This search runs through 11 crystals that contain yttrium to find a band gap of 3.075 eV, allowing 0.100 eV. Calculations with PBEsol in VASP 6.6.1 are done for one crystal at a time. The geometries come from an earlier relaxation with r2SCAN. The candidates and their known mean atomic masses are listed here.

| candidate | structure | mean atomic mass (u) |
|---|---|---|
| Y2Sc3Al2InN8 | Pmm2 | 37 |
| Y2ScAlO6 | P-6m2 | 35 |
| La2YAl3O9 | P4/mmm | 39 |
| Ba2YCu3O8 | P4/mmm | 49 |
| Y2AlN3 | C2/m | 41 |
| Y2Ga8Cu | P4/mmm | 73 |
| YPd2Sb2 | P4/nmm | 109 |
| LaYAl2O6 | R32 | 38 |
| YSc2In2N5 | Imm2 | 48 |
| YPtBi | half-Heusler | 164 |
| YC2 | I4/mmm | 38 |

In earlier results for crystals that contain yttrium, the mean atomic mass and the band gap mostly move in opposite directions: a higher mean atomic mass comes with a smaller band gap. The search uses this.

1. The first candidate is YSc2In2N5. Its band gap comes out as 0.938 eV.
2. Since the value is too low, the search moves to a lower mean atomic mass. Y2ScAlO6, with 35 u, gives 3.097 eV.

This crystal is the one sought, and the search ends.